Which of these 13 crystals of space group P3m1 that contain phosphorus has a minimum optical phonon frequency of 45.17 cm⁻¹, within 3.00 cm⁻¹? We find out by calculating one candidate after another with PET-OMAD-S in UPET. The table lists the bulk modulus of every candidate, taken from earlier calculations.

| candidate | bulk modulus (GPa) |
|---|---|
| Al2BP3 | 97.00 |
| AlB3P4 | 127.63 |
| Ga2PN | 108.48 |
| In6Sb2AsP3 | 52.39 |
| Al3P2N | 99.19 |
| AlB2SbP2 | 105.27 |
| Al3In3As5P | 61.55 |
| InB2SbP2 | 90.98 |
| Mg2ZnAsP | 64.70 |
| Al6SbAs4P | 66.39 |
| AlIn4BP6 | 72.79 |
| AlWPC | 152.72 |
| GaB2SbP2 | 105.71 |

For crystals of space group P3m1 that contain phosphorus, earlier results point one way: a higher bulk modulus mostly comes with a higher minimum optical phonon frequency. The choice of candidate follows this. Al2BP3 first. Its minimum optical phonon frequency is 89.51 cm⁻¹. Too high. So next a crystal with a lower bulk modulus: Al3In3As5P, whose bulk modulus is 61.55 GPa. It gives 29.78 cm⁻¹. Linear estimate from the last two results: a bulk modulus of about 70.68 GPa. The closest remaining candidate is AlIn4BP6 (72.79 GPa). Result: 35.69 cm⁻¹. A linear estimate puts the required bulk modulus at about 90.82 GPa. Among the remaining crystals InB2SbP2, at 90.98 GPa, is nearest. Its result is 74.38 cm⁻¹. So this is where the search stops. Going by the results so far and the rule we used to pick candidates, the crystal we want should have a bulk modulus between 72.79 GPa and 90.98 GPa. None of the untried candidates falls in that range. The closest we got was AlIn4BP6's, at 35.69 cm⁻¹.